Picking one of the crystals of three elements by its effective hole mass

The target was an effective hole mass of 0.579 mₑ, within 0.020 mₑ, and the candidates were 9 crystals of three elements. I calculated them one at a time with PBEsol in VASP. I used structures that had been relaxed beforehand with PBE.

Earlier calculations had given the minimum direct gap for every candidate, listed below.

```
candidate  structure  minimum direct gap (eV)
Sc4Ti3O12        R-3                     2.60
ScAlAs2          R3m                     1.65
Al3Ga2As5        R3m                     0.80
ScAlP2           R3m                     1.78
AlInS3           R3c                     1.45
Ga3In2P5          C2                     0.95
MgZn7O8           Pm                     0.86
Zr2Pb3O7      I4/mmm                     2.01
Al6BiSb5       P-4m2                     0.89
```

Among crystals of three elements, earlier results showed minimum direct gap and effective hole mass mostly rising together: a larger minimum direct gap usually meant a larger effective hole mass. This guided the choice.

1. First I calculated Ga3In2P5. Its effective hole mass was 0.154 mₑ.
2. Too low, so I moved to a larger minimum direct gap and tried ScAlP2, whose minimum direct gap is 1.78 eV. The result was 0.575 mₑ.

With this crystal inside the tolerance, the search was complete after two runs.